The question addressed here is what biaxial strain in the (001) plane gives ZrO2 (P4_2/nmc) a band gap of 5.46 eV, to within 0.03 eV. Each step is a calculation with HSE06@PBE, carried out in GPAW. Structures were taken as relaxed with PBEsol prior to the calculations reported here. The available settings are limited to 0, +1, +2 and +3 %.

A first calculation at 0 % returns 6.09 eV. The first run used a setting at one end of the available range, and its value was too high. Only settings on one side therefore remain, and the next is +1 %, which gives 5.88 eV.

The last two runs, joined by a straight line, point to about +3.0 %. Taking the nearest available setting, +3 %, gives 5.46 eV. The value is accepted, being within the tolerance, and the search ends.